# A crystal among crystals of space group I-42m with the target maximum zone-centre phonon frequency without LO shift

The question was which of these 10 crystals of space group I-42m reaches a maximum zone-centre phonon frequency without LO shift of 492.96 cm⁻¹, give or take 10.00 cm⁻¹. I worked through them one by one with PBE in GPAW. The table below lists the mean nearest-neighbour distance of each candidate, which I took from earlier calculations.

| candidate | mean nearest-neighbour distance (Å) |
|---|---|
| CdAu2GeSe4 | 2.5303 |
| KTaAg2S4 | 2.4788 |
| Ca2GaCuSe4 | 2.5738 |
| GaCd2CuS4 | 2.3975 |
| Li3PS4 | 2.2182 |
| NiSi3P4 | 2.2148 |
| KAg2PS4 | 2.3494 |
| Li3PSe4 | 2.3697 |
| KNa2PS4 | 2.4130 |
| KLaTi2O6 | 2.1045 |

The choice was guided by earlier results on crystals of space group I-42m: those with a larger mean nearest-neighbour distance mostly have a lower maximum zone-centre phonon frequency without LO shift. I started with KLaTi2O6, whose maximum zone-centre phonon frequency without LO shift came out at 773.00 cm⁻¹. That was too high. I tried Li3PSe4 next, with a mean nearest-neighbour distance of 2.3697 Å, which is larger, and found 417.75 cm⁻¹. A linear estimate from the two latest results gives a mean nearest-neighbour distance near 2.3136 Å. I picked KAg2PS4, whose mean nearest-neighbour distance of 2.3494 Å is closest, and found 498.22 cm⁻¹. So this one fits, and I did not need to look further.